Locating a target density among crystals that contain platinum

The aim was to find which of 10 crystals that contain platinum has a density of 19.225 g/cm³ to within 0.400 g/cm³. Candidates were calculated one after another with VASP at the PBEsol level.

For each candidate, the mean atomic mass is already known and is given in the table below.

| candidate | mean atomic mass (u) |
|---|---|
| AuPt (Cmmm) | 196 |
| Na2PtH4 (I4/mmm) | 35 |
| Ga2Pt (P4/mmm) | 112 |
| Pt6SiGe3 (C2/m) | 142 |
| Zn3Pt2 (P6_3/mmc) | 117 |
| MnFe6Pt (P4/mmm) | 73 |
| AgPt4 (C2/m) | 178 |
| MnNi4Pd2Pt (P4mm) | 87 |
| PdPt5Ge3 (Amm2) | 144 |
| SrCaPt6O8 (Pm-3) | 89 |

Earlier results for crystals that contain platinum show that those with a higher mean atomic mass mostly have a higher density. This trend was used to guide the choice of candidates.

1. The first candidate was MnFe6Pt, for which a density of 10.435 g/cm³ was obtained.
2. As the value was too low, AgPt4 was taken next because of its higher mean atomic mass of 178 u. A value of 19.325 g/cm³ was obtained.

Since this result lies within the tolerance, the search was concluded with this crystal.